Among 14 crystals of space group I-4m2, a crystal is sought whose mean nearest-neighbour distance equals 2.8288 Å, within 0.0300 Å. Each candidate is calculated in turn with PET-OMat-S+D3(BJ) in UPET 0.3.1. Listed below is the mean atomic mass of each candidate, known before the search.

| candidate | mean atomic mass (u) |
|---|---|
| Cd5TeSe4 | 101 |
| SiO2 | 20 |
| Al2InN3 | 35 |
| ZnHg2Te3 | 142 |
| Cd2HgTe3 | 135 |
| AlGa2SbAs2 | 73 |
| Zn5TeSe4 | 77 |
| Cd2HgS3 | 87 |
| Ga3In2Sb5 | 105 |
| Hg5TeSe4 | 145 |
| Be2Cd3Se4S | 70 |
| Al2InAs3 | 66 |
| NbAlO4 | 31 |
| NbGaO4 | 38 |

Earlier results for crystals of space group I-4m2 show that those with a higher mean atomic mass mostly have a larger mean nearest-neighbour distance, and this guides the choice.

First in line is Zn5TeSe4. Its calculated mean nearest-neighbour distance is 2.4767 Å.

Because the last result is too low, Ga3In2Sb5 is chosen next for its higher mean atomic mass, 105 u. It yields 2.7141 Å.

Too low a result leads to Cd2HgTe3, a candidate with a higher mean atomic mass (135 u). The calculation gives 2.8277 Å.

That crystal meets the target of 2.8288 Å, and the search stops here.